Which of 11 crystals that contain sulfur has a density of 4.516 g/cm³, to within 0.100 g/cm³? We calculate the density one candidate at a time with PET-OMat-S+D3(BJ) in UPET 0.3.1.

The known mean atomic mass of each candidate is given in the following table.

```json
[
  {"candidate": "W4Se3S5", "structure": "Cm", "mean atomic mass (u)": 94.4},
  {"candidate": "Cu2GeS3", "structure": "Cc", "mean atomic mass (u)": 49.3},
  {"candidate": "Cd4SiS6", "structure": "Cc", "mean atomic mass (u)": 60.9},
  {"candidate": "Na2S3", "structure": "Cmc2_1", "mean atomic mass (u)": 28.4},
  {"candidate": "Bi2TeSeS", "structure": "C2/m", "mean atomic mass (u)": 131.3},
  {"candidate": "Al2Tl2Se3S", "structure": "P3m1", "mean atomic mass (u)": 91.5},
  {"candidate": "ZrSnSe2S2", "structure": "P2/m", "mean atomic mass (u)": 72.0},
  {"candidate": "WMo3S8", "structure": "Imm2", "mean atomic mass (u)": 60.7},
  {"candidate": "Ga3InS6", "structure": "P1", "mean atomic mass (u)": 51.6},
  {"candidate": "Cd4Te2SeS", "structure": "Pmm2", "mean atomic mass (u)": 102.0},
  {"candidate": "TaCu3Se2S2", "structure": "Cmm2", "mean atomic mass (u)": 74.2}
]
```

Among crystals that contain sulfur, a higher mean atomic mass has in earlier results mostly gone with a higher density, and we use this to pick the next candidate.

1. For Cd4Te2SeS, the first candidate, the density is 5.527 g/cm³.
2. This is too high, so we go to a crystal with a lower mean atomic mass: W4Se3S5, whose mean atomic mass is 94.4 u. It gives 8.497 g/cm³.
3. The rule of thumb fails for W4Se3S5, whose result lies further from the target. So the mean atomic mass is only part of the story, and we go on. Since the value is too high, we move to Na2S3, which has a lower mean atomic mass (28.4 u). The result is 2.335 g/cm³.
4. A straight line through the last two points reaches the target at a mean atomic mass near 51.8 u. The best match left is Ga3InS6, with a mean atomic mass of 51.6 u, which gives 3.853 g/cm³.
5. A linear estimate from the last two results places the target near a mean atomic mass of 61.7 u. The closest remaining candidate is Cd4SiS6, with 60.9 u. It gives 4.425 g/cm³.

This crystal meets the target of 4.516 g/cm³, so the search stops after five runs.